### Hf2Pt2Se3S5 (single layer): minimum direct gap as controlled by biaxial strain in its plane

Using AM05 in Quantum ESPRESSO, the biaxial strain in its plane was adjusted from run to run to bring the minimum direct gap of Hf2Pt2Se3S5 (single layer) to 1.458 eV, within 0.010 eV. The calculations use structures previously relaxed with a different method, PBEsol. The available settings are limited to 0, +0.75, +1.5 and +3 %.

The first run, at 0 %, gives 1.164 eV. An undershoot at the very first run, which used the outermost setting, leaves a single direction open. Moving one step in that direction, to +0.75 %, gives 1.248 eV. A straight line through the last two runs reaches the target at about +2.62 %. The nearest available setting is +3 %, which gives 1.453 eV. At +3 %, with 1.453 eV, the target of 1.458 eV is met. The search took three runs.